### Search over pressure for a set volume per atom of YS (rock salt)

The question is which pressure brings the volume per atom of YS (rock salt) to 20.051 Å³, within 0.050 Å³. Calculations with PBEsol in ABINIT answer it. The available settings are 0, 1.5, 3, 4.5 and 6 GPa. No others can be run.

Starting at 0 GPa yields 20.335 Å³. The value so far is too high. It is known that pressure lowers the volume per atom. This points to 3 GPa. The run there gave 19.787 Å³. The linear estimate from the last two runs is about 1.6 GPa. The closest setting on offer is 1.5 GPa. The result is 20.051 Å³. This is within the tolerance. The search ends.

For reference, each run from the steps above is listed here in sequence.

```
pressure (GPa)  volume per atom (Å³)
0                             20.335
3                             19.787
1.5                           20.051
```